Calculations with PBE+D3(BJ) in CP2K determine the thickness of a film with (001) faces at which the minimum direct gap of NaBF4 (Cmcm) comes to 8.18 eV, within 0.01 eV. Geometries come from a prior relaxation with r2SCAN. The accessible settings are limited to 3.5, 6.9, 10.4 and 13.8 Å.

First run: 13.8 Å, with 8.21 eV. With the first run at an extreme setting giving too high a value, the search can continue on one side only. It continues with 6.9 Å, which gives 8.11 eV. The results at 6.9 Å and 13.8 Å bracket the target. A run at 10.4 Å, between them, gives 8.18 eV. This meets the target within the tolerance, and no further runs are needed.

The runs are given below in the sequence in which they were performed.

\begin{tabular}{lr}
\hline
thickness (Å) & minimum direct gap (eV) \\
\hline
13.8 & 8.21 \\
6.9 & 8.11 \\
10.4 & 8.18 \\
\hline
\end{tabular}